At which biaxial strain in the (010) plane does the density of TiSi (Pnma) come to 4.279 g/cm³, within 0.009 g/cm³? This is determined here by calculations with PET-MAD-S 1.6, carried out in UPET. Runs can be performed at -0.8, 0, +0.8 and +1.6 %, and at no settings in between.

The search begins at 0 %, with a result of 4.253 g/cm³.

At this point the result is too low. It is known that stretching a crystal usually lowers its density. This points the search toward −0.8 %, where the value is 4.300 g/cm³. Both neighbouring settings, −0.8 % and 0 %, miss the tolerance, although the target of 4.279 g/cm³ lies between their results. The search therefore reports −0.8 % as the closest, with 4.300 g/cm³. Interpolating linearly between the two results gives an estimate of about −0.44 %.